The goal is a lattice parameter a of 3.9923 Å for SrLi4TeC (R3m), within 0.0100 Å. The setting varied is the pressure. Calculations use PET-OMat-S in UPET. Runs are possible only at the following settings: 0, 3, 6 and 9 GPa.

A first calculation is made at 0 GPa. It returns 4.2385 Å. The value so far is too high. Since pressure usually shortens the lattice parameters, the next setting is taken from the side this points to. That setting is 3 GPa. It gives 4.1324 Å. A linear estimate from the last two runs puts the target near 7.0 GPa. The closest setting that can be used is 6 GPa. It gives 4.0540 Å. The last two results define a straight line. This line meets the target at about 8.4 GPa. The next run uses the nearest setting, 9 GPa, and gives 3.9932 Å. The target of 3.9923 Å is reached within the tolerance. The search stops after four runs.